This memo reports a search among 12 crystals that contain chlorine for one with a formation energy of -1.8548 eV/atom, to within 0.0500 eV/atom. Candidates are calculated one after another with PET-OMat-S using UPET. The table below lists the mean nearest-neighbour distance of each candidate, taken from earlier calculations.

| candidate | mean nearest-neighbour distance (Å) |
|---|---|
| CsSnI2Cl (Pmmm) | 3.237 |
| NaZnHCl2 (Pmmm) | 2.338 |
| CsCoCl3 (P6_3/mmc) | 2.698 |
| Na6ICl5 (Cmmm) | 2.842 |
| La5Pb3Cl (P6_3/mcm) | 3.249 |
| RbKNaInCl6 (F-43m) | 2.801 |
| Li4BrCl3 (R-3m) | 2.608 |
| Ba10As5Br4Cl (R-3m) | 3.339 |
| CuAuCl2 (P3m1) | 2.299 |
| KTiAsCl2 (P-6m2) | 2.606 |
| LiNbNCl (P-6m2) | 2.350 |
| YTaP2Cl2 (R-3m) | 2.593 |

Among crystals that contain chlorine, a larger mean nearest-neighbour distance has mostly gone with a lower formation energy in earlier results, and the search uses this as a guide.

KTiAsCl2 was calculated first and gives -1.3007 eV/atom. That is too high, so a crystal with a larger mean nearest-neighbour distance is next: RbKNaInCl6, with a mean nearest-neighbour distance of 2.801 Å. It gives -1.7789 eV/atom. Linear estimate from the last two results: a mean nearest-neighbour distance of about 2.832 Å. The closest candidate left is Na6ICl5, at 2.842 Å, which yields -1.8266 eV/atom. This is the crystal the search was looking for, so it ends here.